# Which of the crystals that contain bismuth has the wanted bulk modulus

Which of 11 crystals that contain bismuth has a bulk modulus of 60.7 GPa, within 2.0 GPa? The bulk modulus is calculated with SevenNet-l3i5 in SevenNet, one candidate at a time. For each candidate, the formation energy is already known from previous calculations:

| candidate | structure | formation energy (eV/atom) |
|---|---|---|
| CoAgBi4 | P2_1/c | 0.097 |
| LiBiO2 | R-3m | -1.329 |
| Pd3Bi2O2 | R-3m | -0.244 |
| Ba6Na2BiSbO12 | R-3 | -2.180 |
| LiBiO3 | R32 | -1.202 |
| CuAuSnBi | P3m1 | -0.056 |
| NaAgBi2O6 | R3 | -0.880 |
| Ag3Bi2SbTe6 | P-3m1 | -0.141 |
| Mn2Cu2BiAs | P4mm | 0.137 |
| Ba2PbBiO6 | C2/m | -1.772 |
| Ga2InBiO6 | R-3 | -1.535 |

For crystals that contain bismuth, previous results suggest a simple guide: where the formation energy is higher, the bulk modulus is mostly lower. The candidates are picked with this in mind.

First calculated is Ba6Na2BiSbO12, and the result is 77.5 GPa. Because this is too high, we try Ba2PbBiO6, which has a higher formation energy (-1.772 eV/atom), and obtain 102.6 GPa. With Ba2PbBiO6 the value moved away from the target. The formation energy is a useful guide but not a complete one, so we continue. Since the result lies above the target, we turn to a crystal with a higher formation energy. This is NaAgBi2O6, at -0.880 eV/atom, and it gives 59.9 GPa. The search ends with this crystal, after three runs.